This search asks which pressure gives SiGeO4 (P321) a volume per atom of 15.1 Å³, with a tolerance of 0.1 Å³. The answer comes from a series of calculations with SCAN in VASP 6.6.1. Only 0, 3, 6 and 9 GPa are available as settings for the runs, and any answer must be chosen from among them.

To get started, we calculate at 0 GPa and obtain 16.7 Å³.
With a value that is too high, we can use what physics tells us to pick the next setting. In this case pressure lowers the volume per atom, which points toward 3 GPa, and that setting gives 15.5 Å³.
That step helped, though not enough. Going further, to 9 GPa, we get 14.3 Å³.
Using a straight line through the last two points, we estimate that the target lies at about 5.0 GPa. The run at 6 GPa, the nearest available setting, yields 14.8 Å³.
Since 3 GPa and 6 GPa are neighbours and the target 15.1 Å³ lies between their results, there is nothing left to try, and neither result is close enough. The best we can offer is 6 GPa, with 14.8 Å³. A straight line through the two results reaches the target at roughly 4.7 GPa.